For ScNbO4 (P-4m2), the pressure giving a minimum direct gap of 4.284 eV within 0.010 eV is located with GLLB-SC calculations in GPAW. Structural relaxation was carried out beforehand with PBE. The accessible settings are limited to 0, 5, 10, 15 and 20 GPa.

The first run, at 0 GPa, gives 4.175 eV.

With the first run at an end of the range and its value too low, the remaining candidates all lie on one side. 10 GPa comes next and yields 4.283 eV. This is within tolerance of the target, and the search ends.